Among 9 crystals that contain bismuth, we look for one with a Young's modulus within 5 GPa of 51 GPa. Calculations with MACE-MPA-0 in MACE are run for one candidate at a time.

Earlier calculations give the formation energy of each candidate, as listed in the table below.

| candidate | structure | formation energy (eV/atom) |
|---|---|---|
| CuAuSnBi | P3m1 | −0.0523 |
| RbLaBi | I4/mmm | −0.5609 |
| Li6BiAs | P4/mmm | −0.5890 |
| Ga2InBiO6 | P-3m1 | −1.7329 |
| LuBi2 | Cmce | −0.4195 |
| Al4GaBiAs4 | R3m | −0.3398 |
| LaBi2 | Cmmm | −0.7489 |
| Sc3BiO6 | R32 | −3.0579 |
| CsBi2 | cubic Laves | −0.2885 |

The choice is guided by earlier results for crystals that contain bismuth, in which a higher formation energy mostly comes with a lower Young's modulus.

We begin with Ga2InBiO6. Its Young's modulus comes out as 159 GPa. The result is above the target. We therefore turn to a crystal with a higher formation energy, namely CuAuSnBi (−0.0523 eV/atom), and obtain 49 GPa. The search is therefore complete after two runs, and this crystal is the answer.